The lattice parameter a of 8 crystals of space group R-3c is calculated one candidate at a time, with MS2 in VASP 6.6.1, until one comes within 0.03 Å of 5.76 Å.

The following table gives the known mean atomic mass of every candidate.

```
candidate  mean atomic mass (u)
LaYO3                      55.2
LaScO3                     46.4
YAlO3                      32.8
Al2O3                      20.4
LaLuO3                     72.4
Y2O3                       45.2
LaCoO3                     49.2
Sc2O3                      27.6
```

For crystals of space group R-3c, a higher mean atomic mass has in earlier results usually been accompanied by a larger lattice parameter a. The next candidate was selected accordingly.

For the first candidate, YAlO3, the lattice parameter a comes out as 5.25 Å. The result lies below the target, so LaYO3, whose mean atomic mass is higher at 55.2 u, is calculated next. It yields 6.03 Å. A straight line through the last two results puts the target at a mean atomic mass of about 47.4 u. Of the remaining candidates, LaScO3 comes nearest, with 46.4 u, and gives 5.77 Å. Its value lies within the tolerance, and it is thus the crystal sought.